## Which of the crystals of three elements has the wanted density

Which of these 12 crystals of three elements reaches a density of 4.21 g/cm³, to within 0.30 g/cm³? Candidates were calculated one by one, r2SCAN in the unnamed plane-wave code.

The mean atomic mass of each candidate is already known:

| candidate | structure | mean atomic mass (u) |
|---|---|---|
| MnZn6O8 | Fm-3m | 38 |
| Pb5SeS4 | C2/m | 124 |
| HfNb2C | P6_3/mmc | 94 |
| InSiPb | P6_3/mmc | 117 |
| Sc5GaN6 | P-6m2 | 32 |
| TiMoC | P3m1 | 52 |
| SrCuSb | P6_3/mmc | 91 |
| MoSnO4 | I4_1md | 46 |
| Hf3CN2 | Cmmm | 96 |
| TaNbMo | P3m1 | 123 |
| TaBiO4 | Pbcn | 76 |
| Te3SeO12 | P4/m | 41 |

For crystals of three elements, previous results show a trend: higher mean atomic mass, mostly higher density. The choice of candidates follows it.

Starting with Te3SeO12, the density comes out as 5.57 g/cm³.

Too high, so next a crystal with a lower mean atomic mass: Sc5GaN6 (32 u), which gives 4.03 g/cm³.

That is close enough to 4.21 g/cm³ to be within the tolerance, so this crystal is the one sought.